**Finding the share of In replaced by Al that gives ScInN2 (Cm) a target lattice parameter b**

At which share of In replaced by Al does the lattice parameter b of ScInN2 (Cm) come to 3.076 Å, within 0.020 Å? Calculations with PBEsol in GPAW answer the question. Runs exist only at the following settings: 0, 33.3, 66.7 and 100 %.

Starting at 66.7 %, the calculation gives 3.104 Å. That is too high, and one run does not show which way to go, so a second run follows at 0 %. It gives 3.237 Å. Since the result moves away from the target, the next run goes to 100 %, on the other side. It gives 3.029 Å. Between 66.7 % and 100 % the result passes the target of 3.076 Å, but both values stay outside the tolerance and no further setting is available. The best result is 3.104 Å, at 66.7 %. A straight line through the two results reaches the target at about 79 %.